To find which of 11 crystals that contain nitrogen reaches a bulk modulus of 60.36 GPa (within 8.00 GPa), I calculated candidates one after the other using PET-OMAD-S in UPET. I have listed the volume per atom for every candidate below, as known from earlier calculations.

| candidate | structure | volume per atom (Å³) |
|---|---|---|
| AlIn3Sb3N | Pmm2 | 27.3 |
| ZrN | rock salt | 11.8 |
| Sc2AlBN4 | P4/mmm | 9.6 |
| Si3N4 | I-43d | 9.6 |
| MgSnC2N4 | C2/m | 13.2 |
| Nb3V3CN5 | Cm | 9.5 |
| Y3Sc4N7 | Cm | 12.5 |
| Sc4AlInN6 | Cmmm | 11.0 |
| Hf3Ti2WN6 | C2/m | 10.5 |
| Ge3N4 | P31c | 12.4 |
| Zr2Hf2C3N | I4/mmm | 12.2 |

For crystals that contain nitrogen, previous results suggest that the volume per atom and the bulk modulus mostly move in opposite directions. Candidates with a larger volume per atom should therefore have a lower bulk modulus, and I chose on that basis. Y3Sc4N7 came first and gave 177.32 GPa. Too high, so I picked MgSnC2N4, whose volume per atom of 13.2 Å³ is larger. Its result was 79.00 GPa. That is too high, so the next candidate needed a larger volume per atom: AlIn3Sb3N, with 27.3 Å³. It gave 56.63 GPa. Since this is within the tolerance, this crystal is the answer, found after three runs.